The question is which biaxial strain in the (0001) plane brings the density of GaInSbAs (P3m1) to 5.241 g/cm³, within 0.010 g/cm³. Calculations with MACE-MPA-0 in MACE 0.3.16 answer it. The set of possible settings is limited to -3.6, -2.4, -1.2 and 0 %.

The first run, at −3.6 %, gives 5.521 g/cm³. So far the result is too high. Since stretching a crystal usually lowers its density, the next setting is −2.4 %. It gave 5.429 g/cm³. Fitting a straight line to the last two points puts the target at about +0.1 %. The run at 0 %, the nearest option, gives 5.244 g/cm³. This is within the tolerance. The search ends.